This section identifies which of 9 crystals that contain zinc has a minimum direct gap of 1.32 eV, within 0.06 eV. We calculated candidates one by one with optB86b-vdW in VASP. We took the structures from earlier relaxations with PBEsol. The known mean atomic mass of every candidate is listed below.

```
candidate          mean atomic mass (u)
ZnCd4Se2S3 (Imm2)                    77
ZnCo2S4 (spinel)                     44
ZnCdSeS (R3m)                        72
MgZnCd3Te5 (Cm)                     106
MgZnO2 (Pmc2_1)                      30
ScZn2Al3O8 (R-3m)                    27
Zn2GeO3 (P3m1)                       42
ZnHgSiSe2S2 (P-4)                    74
MgZnPb3Te5 (Cm)                     135
```

For crystals that contain zinc, earlier results show that the minimum direct gap is mostly smaller where the mean atomic mass is higher. The search made use of this.

We began with Zn2GeO3, which gives 0.86 eV. The result falls short of the target. ScZn2Al3O8, with its lower mean atomic mass of 27 u, gives 3.71 eV. The value is too high. The next candidate, MgZnO2, has a higher mean atomic mass of 30 u and gives 2.15 eV. The search ends here with no result. The mean atomic mass sought lies between 30 u and 42 u, as follows from the computed values and the search rule. None of the uncomputed candidates falls in this window. The closest result remains that of Zn2GeO3, at 0.86 eV, against a target of 1.32 eV.